**Refractive index across crystals that contain nitrogen: search for a target value**

Which of 13 crystals that contain nitrogen has a refractive index of 2.63, within 0.04? We calculate the refractive index for one candidate at a time with LDA in Quantum ESPRESSO 7.5. A relaxation with PBEsol precedes these calculations and supplies the crystal structures. The table below collects the band gap of the candidates from earlier calculations.

| candidate | band gap (eV) |
|---|---|
| BN (wurtzite) | 5.027 |
| ScAlInN3 (P3m1) | 1.590 |
| Si3N4 (P6_3/m) | 4.108 |
| GaBN2 (R3m) | 2.849 |
| AlN (rock salt) | 4.472 |
| CsN3 (P4/mmm) | 3.600 |
| SrMg2N2 (P4mm) | 1.173 |
| NaNO3 (R-3c) | 2.944 |
| AlBN2 (Pmc2_1) | 3.973 |
| NaCNO (R3m) | 4.174 |
| ScGaInN3 (Imm2) | 1.096 |
| GaBN2 (P3m1) | 3.398 |
| ZnBe2N2 (P-3m1) | 3.343 |

Among crystals that contain nitrogen, a larger band gap mostly goes with a lower refractive index, according to earlier results. The search uses this to choose among the candidates. The first candidate is NaCNO, with a refractive index of 1.49. To bring the result up toward the target, we choose a smaller band gap: ScGaInN3 with 1.096 eV, giving 2.64. This crystal is the one the search looks for, so the search ends here.